At which biaxial strain in the (11-20) plane does the density of GaInO3 (R3c) come to 7.178 g/cm³, within 0.010 g/cm³? I tried to answer this with PET-MAD-S 1.6 calculations in UPET. Only the following settings could be computed: -1.6, -0.8, 0, +0.8 and +1.6 %.

At +0.8 %, the result is 6.960 g/cm³.

So far the value was too low. It is well established that stretching a crystal usually lowers its density, so the next setting to try was -0.8 %, and it gave 7.099 g/cm³.

By a straight line through the last two points, the target should lie around -1.71 %. At -1.6 %, the nearest setting, the result is 7.171 g/cm³.

This is within the tolerance, so the search is over.

I have gathered all of these runs in the table that follows, listed in the order I ran them.

| strain (%) | density (g/cm³) |
|---|---|
| 0.8 | 6.960 |
| -0.8 | 7.099 |
| -1.6 | 7.171 |